The question is which of 12 crystals that contain oxygen has a bulk modulus of 147.56 GPa, within 4.00 GPa. It is answered by calculating the bulk modulus of the candidates one by one, with SevenNet-0 in SevenNet.

The volume per atom of each candidate is known from earlier calculations and is listed in the following table.

<table>
<tr><th>candidate</th><th>structure</th><th>volume per atom (Å³)</th></tr>
<tr><td>CaTiO3</td><td>cubic perovskite</td><td>11.762</td></tr>
<tr><td>LiPbBO4</td><td>I-4</td><td>12.257</td></tr>
<tr><td>ScTaO4</td><td>P2_1/c</td><td>12.021</td></tr>
<tr><td>HfRuSn2O6</td><td>C2/m</td><td>13.137</td></tr>
<tr><td>In2CuSnO6</td><td>P-6m2</td><td>12.956</td></tr>
<tr><td>CsRbCl2O6</td><td>R3m</td><td>20.518</td></tr>
<tr><td>Sc2SeO2</td><td>I4/mmm</td><td>14.978</td></tr>
<tr><td>HfGeO4</td><td>C2/m</td><td>13.104</td></tr>
<tr><td>TaInO4</td><td>P2/c</td><td>12.531</td></tr>
<tr><td>ZrHfCd2O6</td><td>P4/mmm</td><td>14.045</td></tr>
<tr><td>Ba3SeO2</td><td>P-3m1</td><td>26.413</td></tr>
<tr><td>Sr3HfSn2O9</td><td>P4/mmm</td><td>14.015</td></tr>
</table>

From earlier results it is known that, for crystals that contain oxygen, the bulk modulus is mostly lower when the volume per atom is larger. This rule, which is limited to crystals that contain oxygen, is followed here.

The first candidate is TaInO4, for which a bulk modulus of 163.42 GPa is obtained.

A larger volume per atom should bring the value down, so Sr3HfSn2O9 is chosen, with 14.015 Å³. Its result is 146.98 GPa.

The target, 147.56 GPa, is met within the tolerance, so the search ends with this crystal after two runs.